The question addressed is at which pressure the mean nearest-neighbour distance of Li2La2Ti3O10 (I4/mmm) comes to 1.9355 Å, within 0.0020 Å. It is answered with PET-OMAD-S+D3(BJ) calculations in UPET. The available settings are limited to 0, 4, 8 and 12 GPa.

The search is started at 0 GPa, where 1.9682 Å is obtained. The value obtained so far is too high. Since pressure usually brings the atoms closer together, 8 GPa was run next, and 1.9436 Å was obtained. From a straight line through the two most recent results, the target is expected near 10.6 GPa. At 12 GPa, the closest available setting, 1.9343 Å is obtained. This is within the tolerance, and the search ends after three runs.